Selecting a crystal from the crystals of space group I-4m2 by its maximum zone-centre phonon frequency without LO shift

We sought which of 10 crystals of space group I-4m2 has a maximum zone-centre phonon frequency without LO shift of 528.50 cm⁻¹, within 10.00 cm⁻¹, calculating the maximum zone-centre phonon frequency without LO shift one candidate at a time with PET-MAD-S 1.6+D3(BJ) in UPET.

Table entries below give the volume per atom of each candidate as known from earlier calculations.

| candidate | volume per atom (Å³) |
|---|---|
| Mg3Te2S | 29.06 |
| GaIn2As2N | 21.49 |
| Y2ScInN4 | 13.25 |
| Y2TeSe2 | 33.59 |
| Ga3In2N5 | 12.83 |
| Al2InAs3 | 24.27 |
| Al2InP3 | 21.83 |
| Zn2CdO3 | 12.99 |
| In5SbAs4 | 29.18 |
| MgScSe2I | 29.00 |

Earlier results for crystals of space group I-4m2 show that those with a larger volume per atom mostly have a lower maximum zone-centre phonon frequency without LO shift. This guides the choice among the candidates.

We began with MgScSe2I, whose maximum zone-centre phonon frequency without LO shift comes out as 295.38 cm⁻¹. The value lies below the target, and the next candidate, Y2ScInN4, has a smaller volume per atom of 13.25 Å³. It yields 471.29 cm⁻¹. Since the result falls short of the target, we moved to a smaller volume per atom and calculated Ga3In2N5 (12.83 Å³), obtaining 675.55 cm⁻¹. Being too high, this led us to a candidate with a larger volume per atom, namely Zn2CdO3 (12.99 Å³), for which the calculation gives 529.71 cm⁻¹. With this result, the search has found the crystal it was looking for, after four runs.